The minimum direct gap of BeO (P4_2/mnm) is to reach 8.81 eV, within 0.03 eV, by a suitable choice of biaxial strain in the (001) plane. Calculations with HSE06@PBE in GPAW 26.7.0 find it. A separate method, PBEsol, was used to relax the structures first. Runs are possible only at -2, -1, 0, +1 and +2 %.

Run 1, at 0 %, gives 9.09 eV. Too high. A single run does not tell the direction, so we try -2 % as well and get 9.32 eV. A linear estimate gives about +2.4 %. The nearest setting that can be run is +2 %. It gives 8.80 eV. This matches 8.81 eV within the tolerance, which ends the search.